### Screening of crystals of three elements by minimum optical phonon frequency

This search looked among 13 crystals of three elements for one with a minimum optical phonon frequency of 137.00 cm⁻¹, within 4.00 cm⁻¹, calculating one candidate after another with PBEsol in VASP 6.6.1.

The candidates, with their bulk modulus from earlier calculations, were as follows.

| candidate | bulk modulus (GPa) |
|---|---|
| Na2LiPb (F-43m) | 20 |
| GaIn4P5 (Imm2) | 69 |
| OsSnSe (Pmn2_1) | 141 |
| HfNbN2 (P-6m2) | 310 |
| NbMnC2 (P6_3/mmc) | 326 |
| In3CoNi2 (Cmmm) | 122 |
| LaRu2As2 (I4/mmm) | 116 |
| Hg4Se3S (P3m1) | 53 |
| MgGeO3 (R-3) | 178 |
| Tl2CdTe4 (I-4) | 24 |
| LaRu2Si2 (I4/mmm) | 137 |
| GaInS3 (R32) | 87 |
| Ti2VGe6 (C222) | 135 |

The choice was guided by earlier results for crystals of three elements, in which a higher bulk modulus mostly went with a higher minimum optical phonon frequency.

The calculation for LaRu2Si2, taken first, gave 124.19 cm⁻¹. The result was too low. Next came OsSnSe, with a higher bulk modulus of 141 GPa, which gave 83.70 cm⁻¹. With OsSnSe, the result moved away from the target despite its bulk modulus. The rule of thumb did not hold here, and the search went on. Being too low, the result pointed to a higher bulk modulus. HfNbN2 (310 GPa) was calculated next and gave 140.77 cm⁻¹. This crystal met the target within the tolerance, so the search ended here.